## Screening films that contain cadmium for a given electron affinity

Which of 15 films that contain cadmium has an electron affinity of 4.72 eV, within 0.07 eV? To answer this, the electron affinity is computed with LDA, using GPAW 26.7.0, for one candidate at a time. Before these calculations, the structures had been relaxed with PBEsol. The following table summarizes the band gap of the candidates, as obtained in earlier calculations.

| candidate | crystal structure | film | band gap (eV) |
|---|---|---|---|
| MgZn2CdTe4(010) | Cm | 11.0 Å | 1.7 |
| MgCdTeS(11-20) | P3m1 | 8.6 Å | 1.8 |
| CdGeAsP(11-20) | R3m | 4.1 Å | 1.1 |
| Cd2As2O7(110) | C2/m | 16.4 Å | 1.7 |
| ZnCdSe2(11-20) | P3m1 | 4.1 Å | 2.5 |
| HgCdSe2(11-20) | P3m1 | 8.7 Å | 1.1 |
| MgCdTe2(11-20) | P3m1 | 9.1 Å | 2.0 |
| Cd3Hg2Ge5N10(11-20) | – | 8 Å, Hg at the surface | 0.3 |
| CdZnS2(11-20) | R3m | 5.9 Å | 2.0 |
| CdHgSeS(11-20) | R3m | 6.4 Å | 1.0 |
| CdHgTeS(11-20) | P3m1 | 8.7 Å | 1.0 |
| Mg4CdO5(10-10) | – | 14 Å, Cd at the surface | 1.4 |
| ZnCdO2(010) | Pmc2_1 | 6.0 Å | 1.1 |
| ZnBe2CdTe3Se(010) | Cm | 4.1 Å | 2.8 |
| Cd2PI(11-20) | R3m | 6.5 Å | 1.5 |

In earlier results for films that contain cadmium, those with a larger band gap mostly had a smaller electron affinity. The search relies on this trend when choosing candidates.

1. The first calculation is made for MgZn2CdTe4(010) and yields 3.87 eV.
2. This is too low, so the next candidate should have a smaller band gap: CdHgSeS(11-20), with 1.0 eV. It gives 4.74 eV.

Since this result is within the tolerance of the target value, the search among the candidates is complete.